## Selecting from crystals of two elements by band gap

The task: find one of 14 crystals of two elements whose band gap is 4.19 eV, within 0.20 eV. We calculate candidates one by one with EV93 in VASP 6.6.1. We take the structures as relaxed with HSE06. Each candidate comes with a known mean atomic mass, listed below.

| candidate | mean atomic mass (u) |
|---|---|
| SiC (P3m1) | 20 |
| ZnS (R3m) | 49 |
| SiO2 (P6_3/mmc) | 20 |
| MgO (wurtzite) | 20 |
| ZnSe (R3m) | 72 |
| SiO2 (P3_221) | 20 |
| Ga4C3 (R-3m) | 45 |
| SnO2 (P6_3/mmc) | 50 |
| ZnTe (R3m) | 96 |
| GeO2 (P3_121) | 35 |
| Al2O3 (R-3c) | 20 |
| ZnO (wurtzite) | 41 |
| Li2O (Pnma) | 10 |
| RuSi (P2_13) | 65 |

Earlier results for crystals of two elements show that those with a higher mean atomic mass mostly have a smaller band gap. We use this to guide the choice.

1. We start with SiO2 (P6_3/mmc). The result is 5.43 eV.
2. Too high. GeO2 has a higher mean atomic mass, 35 u. Its result is 4.03 eV.

This crystal fits the target of 4.19 eV. We end the search here.